Here the volume per atom of HfS2 (R-3m) should come out at 23.08 Å³, within 0.03 Å³. The unknown is the share of Hf replaced by Zr. We search for it with r2SCAN+D3(BJ) runs in VASP. Calculations can be run at 0, 25, 50, 75 and 100 %, and at no other setting.

The first run is at 0 %. It gives 22.67 Å³. The first setting was the outermost one available. Its value was too low. So the remaining choices all lie on one side. We try 25 % next and obtain 22.81 Å³. On a straight line through the last two results, the target lies at about 73 %. At 75 %, the nearest available setting, we get 23.09 Å³. The result falls within the tolerance. No further runs are needed.

All of these runs are collected in the following table. They appear in the order they were carried out.

```
share replaced (%),volume per atom (Å³)
0,22.67
25,22.81
75,23.09
```